For Si5Ge (C2/m), the strain along [001] under uniaxial stress giving a minimum direct gap of 0.768 eV, to within 0.007 eV, was sought through a series of calculations with PBE in CP2K. The available settings were limited to -1.5, -1, -0.5 and 0 %, and no runs were made at other values.

The run at -0.5 % came first and gave 0.727 eV. Because the value was too low and the direction of change was not yet known, -1.5 % was tried next, with a result of 0.633 eV. From the last two runs, a linear estimate placed the target at roughly -0.06 %. The nearest setting available was 0 %, which gave 0.771 eV. This lay within the tolerance, and no further settings were tried.